Finding a crystal with a given maximum zone-centre phonon frequency without LO shift among crystals of space group R-3m

Let us find, among 12 crystals of space group R-3m, one whose maximum zone-centre phonon frequency without LO shift is 918.0 cm⁻¹ within 10.0 cm⁻¹. We calculate the candidates one by one with PET-OMat-S in UPET 0.3.1. For each candidate, the volume per atom is known from earlier calculations and is shown in the table.

```
candidate,volume per atom (Å³)
LiRhO2,9.7
ScTaP2Cl2,18.9
Mn2GaTlCo4,12.7
HfSi5N8,9.4
TiCdBi2,26.5
Ir6GeAs,15.3
YOF,13.4
In2Pd3,17.9
Zr4VN5,11.5
HfNb3N4,11.2
AuIrSe2,23.0
Mn2GaInNi4,13.0
```

Among crystals of space group R-3m, a larger volume per atom has mostly gone with a lower maximum zone-centre phonon frequency without LO shift in earlier results, which tells us where to look.

1. Starting with LiRhO2, we get 494.3 cm⁻¹.
2. Since the result is too low, HfSi5N8 comes next. Its volume per atom of 9.4 Å³ is smaller. The calculation gives 919.6 cm⁻¹.

The result is close enough, so the search can stop here with this crystal.